The task is to find the pressure that brings the mean nearest-neighbour distance of Li2Se (antifluorite) to 2.47 Å. A deviation of up to 0.01 Å is accepted. We use PET-OMAD-S in UPET. We can compute results at 0, 1.5, 3 and 6 GPa, and at no other setting.

First, a run at 0 GPa. It gives 2.58 Å. A value that is too high calls for a change of setting. Since pressure usually brings the atoms closer together, the change went toward 1.5 GPa. This gave 2.54 Å.

A straight line through the last two runs reaches the target at about 4.1 GPa. The nearest available setting is 3 GPa. It gives 2.51 Å. A linear estimate from the last two runs points to about 5.0 GPa. We run the closest setting, 6 GPa, and get 2.46 Å. This is within the tolerance, and the search ends.

The runs are collected below in the order in which they were done.

```
pressure (GPa)  mean nearest-neighbour distance (Å)
0                                              2.58
1.5                                            2.54
3                                              2.51
6                                              2.46
```